For TiTa2Nb3N6 (P3m1), the biaxial strain in the (0001) plane giving a density of 10.17 g/cm³, to within 0.03 g/cm³, was sought through a series of calculations with PET-MAD-S 1.6 in UPET 0.3.1. The runs were restricted to the following settings: -1.6, -0.8, 0, +0.8 and +1.6 %.

The search began at +1.6 %, where the calculation gave 9.74 g/cm³. +0.8 % was tried next and gave 9.88 g/cm³. It had been chosen because the value was too low and because stretching a crystal usually lowers its density.

A straight line through the last two runs reached the target at about -0.86 %. The nearest available setting, -0.8 %, gave 10.15 g/cm³. The target was reached at -0.8 %, where the result was 10.15 g/cm³. In total, three runs were made.

All runs were recorded in the table below, in the order in which they were carried out.

```
strain (%)  density (g/cm³)
1.6                    9.74
0.8                    9.88
-0.8                  10.15
```